Calculations with sX-LDA in VASP 6.6.1, done one candidate at a time, are used to find which of 11 crystals that contain antimony has a mean nearest-neighbour distance of 2.816 Å within 0.010 Å.

For every candidate the mean atomic mass is already available:

```
candidate              mean atomic mass (u)
LiMgSb (half-Heusler)                 51.00
CdSnSb2 (I-42d)                      118.66
Al2GaSbAs2 (P3m1)                     65.88
MgInSb (half-Heusler)                 86.96
ZnCdSn2Sb4 (I-4)                     112.78
GaB2SbAs2 (P3m1)                      60.49
AlSb (NiAs type)                      74.37
MgCuSb (half-Heusler)                 69.87
MgAuSb (half-Heusler)                114.35
Al2SbAs (P-6m2)                       62.66
MgAgSb (half-Heusler)                 84.64
```

In earlier results for crystals that contain antimony, crystals whose mean atomic mass is higher mostly had a larger mean nearest-neighbour distance. The search follows this rule within the family.

1. The search opens with MgInSb, whose mean nearest-neighbour distance comes out as 3.018 Å.
2. Too high a value calls for a lower mean atomic mass. The candidate Al2SbAs, with 62.66 u, is calculated next and gives 2.656 Å.
3. The last two points, taken on a straight line, suggest a mean atomic mass of about 73.40 u. The best remaining match is AlSb, with 74.37 u, and its result is 2.814 Å.

The search ends here, since this crystal meets the target of 2.816 Å.